# Choosing the biaxial strain in the (0001) plane for a desired minimum direct gap in Al3SbAs2 (P3m1)

At which biaxial strain in the (0001) plane does the minimum direct gap of Al3SbAs2 (P3m1) come to 0.406 eV, within 0.007 eV? This is determined here with WC calculations carried out in PySCF 2.15.1. Structural relaxation had been carried out with r2SCAN before the properties were calculated. Only the settings -1, -0.5, 0, +0.5 and +1 % are available for the runs.

Starting at 0 %, the calculation returns 0.339 eV. With the value below the target and only one run available, it is not clear in which direction to proceed, so the setting is tried at -1 % as well. This gives 0.408 eV. This run, at -1 %, reaches the target with 0.408 eV, and the search concludes after two runs. By interpolation between the calculated results, exactly 0.406 eV would correspond to a setting of about -0.971 %.